Among 12 crystals that contain niobium, we looked for a formation energy of -1.067 eV/atom, within 0.090 eV/atom. The formation energy was computed with PBEsol in Quantum ESPRESSO 7.5 for one candidate at a time. The known mean atomic mass of every candidate is listed below.

| candidate | mean atomic mass (u) |
|---|---|
| TaNb2P3 (Cc) | 77 |
| NbInS2O2 (P2_1) | 51 |
| Nb3Pb (Pm-3n) | 121 |
| Ti2Ta2Nb2C3 (C2/m) | 75 |
| NbRhSn (half-Heusler) | 105 |
| ZrHfNb4N6 (C2/m) | 60 |
| Nb2Co3Pt3 (P-4m2) | 118 |
| Rb3NbO8 (I-42m) | 40 |
| ZrNbSi (P3m1) | 71 |
| NbPO4 (Pna2_1) | 31 |
| NbMo3 (Cu3Au type) | 95 |
| MgNb2O6 (Cmmm) | 34 |

Earlier results for crystals that contain niobium show that those with a higher mean atomic mass mostly have a higher formation energy. We used this to guide the choice. The first candidate is Nb3Pb. Its formation energy is 0.059 eV/atom. The value is too high. The next candidate, TaNb2P3, has a lower mean atomic mass of 77 u and gives -1.087 eV/atom. Its value matches -1.067 eV/atom within the tolerance, so this crystal is the one we looked for.